# Search for the biaxial strain in the (0001) plane at which Nb3Br8 (R-3m) reaches a given volume per atom

Goal: a volume per atom of 23.8 Å³ for Nb3Br8 (R-3m), within 0.1 Å³, by varying the biaxial strain in the (0001) plane. All runs use LDA in SIESTA 5.4.2. Calculations can be run at -1, 0, +1 and +2 % and at no other settings.

Run 1 at 0 %: 24.1 Å³. The current value is too high. Since stretching a crystal usually gives it more volume, the next run uses -1 %, which gives 23.8 Å³. This is within the tolerance, so the search ends.